The aim is to find, among 9 crystals of space group Pnnm, one with a density of 5.83 g/cm³ ± 0.20 g/cm³. Candidates are calculated one by one with r2SCAN in VASP 6.6.1. The mean atomic mass of each candidate is already known. It is listed below.

| candidate | mean atomic mass (u) |
|---|---|
| WSi2 | 80 |
| SnO2 | 50 |
| RuAs2 | 84 |
| Zr2B | 64 |
| FeB4 | 20 |
| Al2O3 | 20 |
| PtSb2 | 146 |
| FeS2 | 40 |
| RuSb2 | 115 |

In earlier results for crystals of space group Pnnm, mean atomic mass and density mostly rise together. We pick candidates with this in mind. WSi2 is calculated first. The density is 6.86 g/cm³. To bring the value down, a crystal with a lower mean atomic mass is chosen. This is Zr2B (64 u), which gives 5.74 g/cm³. That is within the tolerance, so this crystal is the one sought. The search took two runs.